At which thickness of a film with (001) faces does the density of states near the Fermi level of CoNiSi2 (P2_1) come to 0.496 states/eV per atom, within 0.004 states/eV per atom? We answer this with optB86b-vdW runs in VASP 6.6.1. We take structures that were relaxed beforehand with PBE, not with the method of these calculations. We can run the calculations only at 4.5, 8.9, 13.4 and 17.9 Å.

At 17.9 Å the calculation returns 0.480 states/eV per atom. At the extreme setting tried first, the value is too low, so only one direction is open. The next run takes 8.9 Å and returns 0.511 states/eV per atom.

The runs at 8.9 Å and 17.9 Å enclose the target. At 13.4 Å, between the two, we obtain 0.493 states/eV per atom. That is within the tolerance. The search takes three runs in total.

All runs so far appear here in order:

| thickness (Å) | DOS within 0.2 eV of the Fermi level (states/eV per atom) |
|---|---|
| 17.9 | 0.480 |
| 8.9 | 0.511 |
| 13.4 | 0.493 |